**LiHF2 (R-3m): finding the biaxial strain in the (0001) plane that gives the wanted volume per atom**

The task: find the biaxial strain in the (0001) plane at which LiHF2 (R-3m) has a volume per atom of 8.53 Å³, within 0.03 Å³. We use revPBE+D3(BJ) in CP2K for each run. Keep the available settings in mind. They are -2, -1, 0, +1 and +2 %, and nothing in between.

At 0 %, the first run gives 8.84 Å³. The last value was too high. Since stretching a crystal usually gives it more volume, the right move is toward -1 %. The result there is 8.68 Å³. Draw a straight line through the last two results. It hits the target near -1.9 %. We run at -2 %, the closest setting we have, and get 8.53 Å³. That falls within the tolerance. We are done after three runs.